# Searching crystals that contain molybdenum for a given formation energy

Find which of 9 crystals that contain molybdenum has a formation energy within 0.0200 eV/atom of -2.6597 eV/atom. Each candidate is calculated in turn, using r2SCAN in the unnamed plane-wave code.

From earlier calculations, the mean nearest-neighbour distances of the candidates are as follows.

```
candidate  structure  mean nearest-neighbour distance (Å)
TaMo5         P4/mmm                                2.737
TaPt2Mo5       P-4m2                                2.559
AlRh2Mo       P4/mmm                                2.604
WMoN2             R3                                2.169
Pt9Mo          P-6m2                                2.740
TaRuWMo        F-43m                                2.730
NbMo3C2N2       P3m1                                2.169
VMoSi4          Cmmm                                2.564
CsScWMoO8       P3m1                                1.914
```

Among crystals that contain molybdenum, a larger mean nearest-neighbour distance has mostly gone with a higher formation energy in earlier results, and we use this to choose. The first candidate is TaPt2Mo5. Its formation energy comes out at -0.1813 eV/atom. Since the value exceeds the target, we choose a smaller mean nearest-neighbour distance: CsScWMoO8 (1.914 Å), which gives -2.6543 eV/atom. That matches the target within the tolerance, and the search is complete after two runs.